Which strain along [100] under uniaxial stress brings the density of Sc2AlInN4 (Cmmm) to 5.328 g/cm³, within 0.006 g/cm³? PBE calculations in VASP are made at several settings to find out. The available settings are limited to -2, -1, 0, +1 and +2 %.

The run at 0 % comes first and gives 5.341 g/cm³. It is known that stretching a crystal usually lowers its density. The value so far being too high, +1 % was chosen next and gave 5.310 g/cm³. No available setting meets the target of 5.328 g/cm³. The results for the neighbouring settings 0 % and +1 % bracket it, but both lie outside the tolerance. 0 % comes closest, at 5.341 g/cm³. A straight line between the two results crosses the target near +0.4 %.